## Finding the biaxial strain in the (100) plane that gives YSc2GaN4 (I4/mmm) a chosen density

For YSc2GaN4 (I4/mmm), what biaxial strain in the (100) plane gives a density of 5.27 g/cm³ within 0.01 g/cm³? Calculations with SevenNet-l3i5, done in SevenNet, will tell us. Keep in mind that the search is limited to the settings -3, -2, -1 and 0 %, because runs can only be carried out at these.

A first run at 0 % returns 5.25 g/cm³.

The result so far is too low. Since stretching a crystal usually lowers its density, the next setting should lie on the side that corrects this, so we ran -1 %, which gave 5.31 g/cm³.

The search ends without a setting that meets the target. The target of 5.27 g/cm³ lies between the results for -1 % and 0 %, which are neighbouring settings, but neither result is within the tolerance. The closer of the two is 0 %, with 5.25 g/cm³. A straight line between the two results reaches the target at about -0.3 %.